The aim here is a pressure of -1.9 GPa for TiO2 (anatase), accurate to 0.2 GPa, and the setting to vary is the uniaxial strain along z. All runs use LDA in the unnamed code. The calculations are limited to a fixed set of settings, namely +0.6, +1.2, +1.8, +2.4 and +3 %, and no values in between are available.

A first run at +3 % yields -5.0 GPa. The value so far is too low. Since stretching a crystal lowers the pressure in it, the next setting should lie on the side this indicates, and so we take +1.8 %, which gives -3.1 GPa.

A straight line through the last two runs reaches the target at about +1.04 %. The nearest available setting is +1.2 %, and it gives -2.0 GPa. This result is within the tolerance, so the search is finished.